Among 10 crystals that contain aluminium, the search looks for one with an effective electron mass of 0.41 mₑ, within 0.02 mₑ. Each candidate is calculated separately with PW91 in GPAW 26.7.0.

The table below collects the band gap of all candidates, as obtained in earlier calculations.

```
candidate   structure  band gap (eV)
AlGaInP3         Imm2           1.34
Al4As3P          Amm2           1.35
SrTiAl2O6         R32           1.87
Y2ScAlO6       P4/mmm           2.45
ScAlGaN3         P3m1           1.40
La2ScAlO6      P4/mmm           3.04
Y2AlGaO6          R-3           4.59
AlGa3P4          Amm2           1.53
Al4C3            R-3m           1.36
Al2Ga4As5P         Cm           0.73
```

The choice of candidate follows a trend from earlier results for crystals that contain aluminium: where the band gap is larger, the effective electron mass is mostly larger as well.

The first candidate is SrTiAl2O6, with an effective electron mass of 1.39 mₑ. The result lies above the target. Next is Al2Ga4As5P, whose band gap of 0.73 eV is smaller, and the calculation gives 0.06 mₑ. Drawing a straight line through the last two results places the target near a band gap of 1.03 eV. Next is AlGaInP3 (1.34 eV), which gives 0.12 mₑ. To raise the result, the search moves to a larger band gap, choosing AlGa3P4 (1.53 eV). Its result is 0.23 mₑ. The search ends without a match. Based on the results so far and the rule that guided the search, the wanted crystal should have a band gap between 1.53 eV and 1.87 eV, but none of the untried candidates falls in this range. The closest result came from AlGa3P4, with 0.23 mₑ.